Finding a target surface energy within films with (001) faces that contain tellurium

Which of 12 films with (001) faces that contain tellurium has a surface energy of 0.405 J/m², within 0.040 J/m²? I calculate the surface energy with PBE in GPAW, one candidate at a time.

I list below the mean nearest-neighbour distance of each candidate, as known from earlier calculations.

| candidate | crystal structure | film | mean nearest-neighbour distance (Å) |
|---|---|---|---|
| KNaTe(001) | Pnma | 9.4 Å | 3.1722 |
| ZrTe(001) | Pnma | 10.6 Å | 2.8713 |
| Te(001) | Pm-3m | 6.4 Å | 3.1555 |
| GeTe(001) | Pnma | 4.3 Å | 2.7890 |
| PtBiTe(001) | P2_13 | 13.5 Å | 2.7434 |
| ReTeS(001) | F-43m | 10.2 Å | 2.4718 |
| ReTe2(001) | Pa-3 | 9.8 Å | 2.6393 |
| InTe(001) | rock salt | 6.3 Å | 3.0411 |
| SrTe2(001) | Pa-3 | 15.9 Å | 2.9653 |
| Ti5Te4(001) | I4/m | 7.4 Å | 2.7319 |
| PbTe(001) | rock salt | 9.8 Å | 3.1824 |
| CrGeTe2(001) | Pnnm | 4.1 Å | 2.7456 |

My choice was guided by earlier results for films with (001) faces that contain tellurium. In these, a larger mean nearest-neighbour distance mostly comes with a lower surface energy.

1. For CrGeTe2(001), the first candidate, I get 0.199 J/m².
2. The last result falls short, so I turn to ReTe2(001), whose mean nearest-neighbour distance of 2.6393 Å is smaller. This gives 0.513 J/m².
3. A linear estimate from the last two results points to a mean nearest-neighbour distance near 2.6759 Å. The closest remaining candidate is Ti5Te4(001), at 2.7319 Å, which gives 1.089 J/m².
4. The result for Ti5Te4(001) moved away from the target, against the rule of thumb, so the mean nearest-neighbour distance is not all that counts. I continue the search. Since the value is above the target, I choose PtBiTe(001), whose mean nearest-neighbour distance is larger at 2.7434 Å. Its result is 0.379 J/m².

This is the crystal I was looking for.